For VC (rock salt), the pressure was sought at which the calculated mean nearest-neighbour distance equals 2.0588 Å within 0.0020 Å. All runs used PET-MAD-S 1.6 in UPET 0.3.1. At 0, 5, 10, 15 and 20 GPa, and at no other setting, runs could be performed.

Starting at 20 GPa, the calculation yields 2.0267 Å. So far the result is too low, and pressure usually brings the atoms closer together. The search therefore moves to 15 GPa, where the value is 2.0365 Å. From a straight line through the two most recent results, the target should be met at roughly 3.6 GPa. At 5 GPa, the nearest available setting, the result is 2.0589 Å. That is close enough to 2.0588 Å, and the search concludes after three runs.